The task is to find, among 9 crystals of three elements, a crystal whose band gap is 8.4 eV, allowing a deviation of 0.2 eV. We calculate the candidates one after another with HSE06 in VASP 6.6.1. It should be mentioned that the crystal structures were taken from an earlier relaxation with PBEsol.

The following table lists the known mean atomic mass of each crystal.

| candidate | mean atomic mass (u) |
|---|---|
| Sc3AlN4 (P4/mmm) | 27.23 |
| MgTiO3 (R32) | 24.03 |
| LiSnBi (half-Heusler) | 111.54 |
| ScPtSb (half-Heusler) | 120.60 |
| La5LuO9 (R3) | 67.57 |
| Si2CO6 (C2) | 18.24 |
| Pb2SbF (P4/mmm) | 138.79 |
| Na2Ge2Se5 (Cmcm) | 65.12 |
| SrMg2Bi2 (P-3m1) | 110.84 |

It helps to know a trend seen in earlier results for crystals of three elements: a higher mean atomic mass usually comes with a smaller band gap. We rely on this trend when picking candidates.

For the first run we choose LiSnBi, and obtain 0.0 eV. Because this is too low, the next run is for Si2CO6, a crystal with a lower mean atomic mass (18.24 u). It yields 8.3 eV. This is the crystal we were looking for, and the search ends here after two runs.